The aim here is to find the pressure at which the minimum direct gap of Ga2InBN4 (Cm) reaches 1.169 eV within 0.008 eV, using PBEsol calculations in the unnamed code. Runs are available at 0, 5, 10 and 20 GPa and at no other settings, which means the setting in question can only be one of these.

A first calculation at 0 GPa yields 1.115 eV. The first run sat at one end of the available settings, and its value came out too low. That left settings on one side only, so the search moved to 5 GPa, which gave 1.171 eV. This satisfies the tolerance, and the search is complete.